At which biaxial strain in the (0001) plane does the volume per atom of LaPt3B (P6/mmm) come to 17.423 Å³, within 0.020 Å³? Calculations with MACE-MPA-0 in MACE answer this. Only the settings -1.6, -0.8, 0, +0.8 and +1.6 % can be run.

The search starts at -1.6 %, which gives 16.991 Å³. Value so far: too low. Known behaviour: stretching a crystal usually gives it more volume. Next setting: -0.8 %, result 17.102 Å³. From a straight line through the two latest results, the target falls at roughly +1.51 %. The closest available setting is +1.6 %. It yields 17.415 Å³. This satisfies the tolerance, so no further runs are needed. Total: three runs.